# Search among crystals of four elements for a prescribed minimum direct gap

Among 12 crystals of four elements, a crystal with a minimum direct gap of 1.057 eV, within 0.060 eV, was sought. The minimum direct gap was calculated for one candidate at a time with PBEsol in the unnamed plane-wave code. The candidates and their formation energies, as obtained in earlier calculations, are as follows.

```
candidate           formation energy (eV/atom)
LaHfNO2 (Imma)                          -2.845
Y2AlGaN4 (R3m)                          -1.107
SiSn2PbO8 (P2)                          -1.672
Si2GeSnO8 (Pm)                          -2.164
ZrHf2GeO8 (Amm2)                        -2.959
Ba2TaAlO6 (P4/mmm)                      -3.069
KLiTa2O6 (R32)                          -2.684
Ti2SnPb3O9 (Cmmm)                       -2.053
Sr2GaSbO6 (I4/m)                        -2.307
TiSi4GeN8 (Pm)                          -1.032
ScGaCu2Se4 (I-4)                        -0.685
NaTlPb2I6 (P4/mmm)                      -0.728
```

Within crystals of four elements, earlier results link a higher formation energy to a smaller minimum direct gap in most cases. The candidates were chosen on this basis.

First, KLiTa2O6 was calculated. The result is 2.580 eV. Since the value exceeds the target, ScGaCu2Se4 was taken next because of its higher formation energy of -0.685 eV/atom. The result is 1.090 eV. With this result within the tolerance, the search is complete. It required two runs.